So here's the problem: for MgHg4Te4Se (I-4), what strain along [110] under uniaxial stress gives a uniaxial stress of 0.46 GPa, to within 0.05 GPa? We'll work it out with MACE-MPA-0 calculations in MACE. We can only run the calculation at a fixed set of settings, namely -1.5, -0.75, +0.75 and +1.5 %.

Starting at -0.75 %, the result is -0.22 GPa. The current value is too low. It is known that more stretching needs more tensile stress. Following that, the next setting is +1.5 %, with a result of 0.46 GPa. That meets the target of 0.46 GPa within the tolerance. The search took two runs in total.